**Finding a target minimum direct gap among crystals of four elements**

The task is to find, among 13 crystals of four elements, a crystal with a minimum direct gap of 2.81 eV, within 0.10 eV. Candidates are calculated one after another with LDA in GPAW 26.7.0. The geometries entering these calculations come from an earlier relaxation with rVV10. The following table gives the known mean atomic mass of every candidate.

```
candidate           mean atomic mass (u)
LuPbAsI2 (P-6m2)                     142
Cd2AsPSe6 (R3)                        80
WMoTe2S2 (P3m1)                      100
SnH9C3I (P2_1/m)                      21
PbH9C3I (P2_1/m)                      27
GeBi2Sb2Te7 (P3m1)                   136
PdPtTe4O10 (P-1)                      61
InBiI2Br4 (P1)                       112
Sn4TeSeS2 (Pm)                        93
Ge3SnSe2S2 (Pm)                       70
InGeBi3Te7 (P3m1)                    142
GeH9C3I (P2_1/m)                      17
Sc3GeSbS7 (P3m1)                      46
```

Earlier results for crystals of four elements show that those with a higher mean atomic mass mostly have a smaller minimum direct gap. This guides the choice of the next candidate.

The calculation for InGeBi3Te7, the first candidate, yields 0.47 eV. This is too low, so a crystal with a lower mean atomic mass is chosen next: PdPtTe4O10, with a mean atomic mass of 61 u. It gives 0.30 eV. For PdPtTe4O10, the value moved away from the target, contrary to the rule of thumb. Evidently the mean atomic mass does not decide the outcome alone, and the search goes on. Since the value lies below the target, GeH9C3I follows, with its lower mean atomic mass of 17 u. It yields 3.84 eV. A straight line through the last two results puts the target at a mean atomic mass of about 30 u. Of the remaining candidates, PbH9C3I comes nearest (27 u), and it gives 2.84 eV. Since this is within the tolerance, this crystal is the one that was looked for.